A search of films with (010) faces for a given electron affinity

Among 11 films with (010) faces, one is to be found whose electron affinity equals 2.975 eV within a tolerance of 0.060 eV. The candidates are calculated one after another, with PBE in CP2K. The calculations were performed on structures previously relaxed with PBEsol.

Earlier calculations provide the band gap for every candidate, as given in the following table.

\begin{tabular}{lrrr}
\hline
candidate & crystal structure & film & band gap (eV) \\
\hline
GeSnTeSe(010) & Cm & 6.3 Å & 0.5 \\
Pb2Bi2Te5(010) & Cm & 6.3 Å & 1.0 \\
Sc2Sb2Te5Se(010) & Cm & 6.0 Å & 0.4 \\
SiGe4Sn(010) & Imm2 & 8.2 Å, H-capped & 0.8 \\
Ti2GeSnO8(010) & Immm & 9.8 Å & 0.9 \\
YIn2Cu3O6(010) & C2/m & 10.1 Å & 0.8 \\
AlGaInAs3(010) & Imm2 & 6.2 Å & 0.2 \\
GaIn4As4P(010) & Imm2 & 4.2 Å & 0.9 \\
Pt2TeSe2S(010) & Cm & 3.8 Å & 0.6 \\
TaAlO4(010) & Pbcn & 5.6 Å & 4.5 \\
Mg2CdO3(010) & Immm & 4.4 Å & 1.8 \\
\hline
\end{tabular}

Earlier results for films with (010) faces show that those with a larger band gap mostly have a smaller electron affinity. This is used to guide the choice of the next candidate.

1. The search is begun with SiGe4Sn(010), for which 3.547 eV is obtained.
2. The value lies above the target. A candidate with a larger band gap is therefore needed, and Mg2CdO3(010), with 1.8 eV, is calculated, giving 3.202 eV.
3. A value above the target calls for a crystal with a larger band gap. The choice falls on TaAlO4(010) (4.5 eV), which yields 2.995 eV.

Since the target of 2.975 eV is met within the tolerance, this crystal is taken as the answer.